We look for the strain along [010] under uniaxial stress that gives CuAg5Sn2 (Pm) a transverse strain of 0.368 %, within 0.080 %, using PBEsol calculations in the unnamed plane-wave code. The available runs cover -2, -1, +1 and +2 % and nothing in between.

We start at -2 % and obtain 0.803 %. So far the result is too high, and a crystal that is stretched in one direction usually shrinks across it. That points the search toward +1 %, where the value becomes -0.386 %. The last two results, joined by a straight line, suggest about -0.9 %. At -1 %, the nearest setting on offer, the value is 0.399 %. With the target reached within the tolerance, no further runs are needed. In total the search took three runs.